The question is which of 16 sheets that contain tin has a work function of 5.67 eV, within 0.04 eV. We calculate the work function with r2SCAN in VASP, one candidate at a time.

From earlier calculations, we already know the mean nearest-neighbour distance of each candidate:

\begin{tabular}{lr}
\hline
candidate & mean nearest-neighbour distance (Å) \\
\hline
HfSn2Te4Se2 & 2.80 \\
MoSnSe4 & 2.58 \\
TiSnSe3S & 2.54 \\
MoSnSe2S2 & 2.51 \\
GeSn2Te4Se2 & 2.77 \\
ZrSn2Te4Se2 & 2.82 \\
TiW2SnSe4S4 & 2.47 \\
GeSnTe4 & 2.86 \\
HfSnTe4 & 2.90 \\
TiSnTe4 & 2.81 \\
TiSnSe2S2 & 2.54 \\
W2SnTe3Se2S & 2.59 \\
NbSnTe4 & 2.84 \\
SnTe2 & 2.95 \\
HfSn2Te6 & 2.92 \\
ReSnS4 & 2.43 \\
\hline
\end{tabular}

The choice is guided by earlier results for sheets that contain tin, in which a larger mean nearest-neighbour distance mostly came with a smaller work function.

The first candidate is GeSnTe4, which gives 5.27 eV.

We're under the target, so the next candidate should have a smaller mean nearest-neighbour distance. W2SnTe3Se2S has 2.59 Å, and it comes out at 4.81 eV.

The rule of thumb doesn't hold for W2SnTe3Se2S: the result got further from the target, so other things matter besides the mean nearest-neighbour distance. We're under the target, so the next candidate should have a smaller mean nearest-neighbour distance. ReSnS4 has 2.43 Å, and it comes out at 5.65 eV.

That meets the target of 5.67 eV within the tolerance, so this crystal is the answer. The search took three runs.